Which of 11 indium-doped crystals has a change in volume per atom of 2.9 %, within 0.1 %? We answer this by calculating candidates one by one with MACE-MPA-0 in MACE 0.3.16. We begin from the distance to the site's neighbours of each candidate, known from earlier calculations and shown in the table below.

```
candidate  crystal structure                      defect  mean distance to neighbours (Å)
Zn3TeSeS                Imm2  In-doped, cell of 30 atoms                           2.5990
SnPbSe2                 R-3m  In-doped, cell of 28 atoms                           3.0043
Ca2NiN2               I4/mmm  In-doped, cell of 30 atoms                           2.0129
Si8Ge3Sn                  Cm  In-doped, cell of 24 atoms                           2.5920
Ca2CuO3                 Immm  In-doped, cell of 30 atoms                           2.0681
TiIrO4               P-42_1m  In-doped, cell of 24 atoms                           2.1440
Si2GeSnO8               Cmm2  In-doped, cell of 24 atoms                           2.1048
SnGeSiC               P6_3mc  In-doped, cell of 32 atoms                           2.6144
CdAs2                 I4_122  In-doped, cell of 24 atoms                           2.7760
Pd                       fcc  In-doped, cell of 27 atoms                           2.8115
SiGeSn2O8                 P2  In-doped, cell of 48 atoms                           2.1082
```

For indium-doped crystals, a larger distance to the site's neighbours mostly goes with a smaller change in volume per atom, as earlier results show. We use this to choose among the candidates. For In-doped Si8Ge3Sn, the first candidate, the result is 2.6 %. That falls short, so a crystal with a smaller distance to the site's neighbours is next. For In-doped TiIrO4, with a distance to the site's neighbours of 2.1440 Å, we find 2.9 %. It matches the target of 2.9 %, and the search stops with this crystal.